The aim here is a density of 8.03 g/cm³ for TiPtSi2 (Pmn2_1), to within 0.01 g/cm³, by adjusting the biaxial strain in the (001) plane. Each trial is a calculation with PET-MAD-S 1.6 in UPET. Only the following settings can be computed: 0, +1, +2 and +3 %.

At +2 %, the starting point, the result is 7.85 g/cm³. It is known that stretching a crystal usually lowers its density. Because the result obtained so far is too low, the next run uses 0 %, and it yields 8.04 g/cm³. This is close enough to the target of 8.03 g/cm³, so the search stops after two runs. Between the calculated points, the exact value of 8.03 g/cm³ would fall at roughly +0.11 %.